Using HSE06 in VASP, candidates from 13 crystals of three elements are calculated one after the other until one has a minimum direct gap within 0.1 eV of 2.2 eV. Before these calculations, all crystal structures had been relaxed with PBE+D3(BJ).

For guidance, the table gives the known mean atomic mass of every candidate.

\begin{tabular}{lrr}
\hline
candidate & structure & mean atomic mass (u) \\
\hline
ZnSnO2 & I4mm & 54.02 \\
PtSnS4 & P2/m & 73.67 \\
MoTe4Br & P-1 & 114.38 \\
NiPS3 & C2/m & 37.17 \\
Ga2SeS & P3m1 & 62.62 \\
WMo3S8 & Pmm2 & 60.68 \\
MgB2F8 & P-3m1 & 17.99 \\
Ga3InTe4 & P3m1 & 104.30 \\
SiSeS & P3m1 & 46.37 \\
Mo4Te3Se5 & Pm & 96.79 \\
WTeS & C2/m & 114.50 \\
ZrSeS & P-3m1 & 67.42 \\
ZrHfS4 & P2/m & 66.33 \\
\hline
\end{tabular}

For crystals of three elements, past results show a higher mean atomic mass usually together with a smaller minimum direct gap. Candidates are picked accordingly. The search starts with Ga2SeS, whose minimum direct gap comes out at 2.0 eV. The result lies below the target, so the search moves to a lower mean atomic mass. WMo3S8, at 60.68 u, gives 2.0 eV. Since this falls short, a candidate with a lower mean atomic mass is chosen: ZnSnO2 (54.02 u), which returns 2.2 eV. That matches the target within tolerance, and the search ends with this crystal.